The exercise asked at which share of Hf replaced by Nb the lattice parameter c of HfC (rock salt) reached 4.588 Å, within 0.007 Å. Calculations with PET-OMat-S in UPET were used to answer it. Runs could be carried out only at 0, 33.3, 66.7 and 100 %, so the search was restricted to these settings.

The search started with a run at 100 %, which gave 4.505 Å. With the first run at the end of the available range and its result too low, every remaining candidate lay on one side. We took 66.7 % next and obtained 4.548 Å. According to a straight line through the two latest points, the target lay near 36 %. A run at 33.3 %, as close to this as possible, gave 4.592 Å. The result was close enough to 4.588 Å, within the tolerance, and the search stopped here.

All runs from this exercise are collected in the following table in the order in which they were made.

| share replaced (%) | c (Å) |
|---|---|
| 100 | 4.505 |
| 66.7 | 4.548 |
| 33.3 | 4.592 |